# Finding a target change in volume per atom among point defects in crystals that contain niobium

Goal: pick, from 9 point defects in crystals that contain niobium, a crystal with a change in volume per atom of 0.6 % within 0.1 %. The change in volume per atom comes from PBE+D3(BJ) runs in VASP 6.6.1, one candidate at a time. For each candidate, the distance to the site's neighbours is known from earlier calculations and appears in the following table.

| candidate | crystal structure | defect | mean distance to neighbours (Å) |
|---|---|---|---|
| TaNbSe2S2 | P3m1 | 8.33% Br | 2.6452 |
| NbWSeS3 | P3m1 | 8.33% As | 2.5458 |
| NbWSe4 | P-6m2 | V-doped, cell of 24 atoms | 2.5009 |
| ScNbSe2S2 | P3m1 | As-doped, cell of 24 atoms | 2.6189 |
| NbSn3Se2S6 | P-3m1 | I-doped, cell of 36 atoms | 3.0405 |
| NbWSe2S2 | P-6m2 | Te-doped, cell of 24 atoms | 2.7129 |
| NbMoSe4 | P-3m1 | 25% Ta | 2.5811 |
| ZrHfNbS6 | Cm | 5.56% P | 2.5242 |
| TiNbSn2S8 | P3m1 | 12.5% As | 2.6311 |

Within point defects in crystals that contain niobium, a larger distance to the site's neighbours mostly means a larger change in volume per atom, as earlier results show. This trend steers the selection. The search begins with Te-doped NbWSe2S2. Its change in volume per atom comes out at 1.3 %. The result exceeds the target. We move to a smaller distance to the site's neighbours and take NbMoSe4 with 25% Ta (2.5811 Å), which yields 0.0 %. A straight line through the last two results puts the target at a distance to the site's neighbours of about 2.6419 Å. The closest remaining candidate is TaNbSe2S2 with 8.33% Br, at 2.6452 Å, and it gives 0.6 %. This crystal fits the target of 0.6 %, and the search stops here.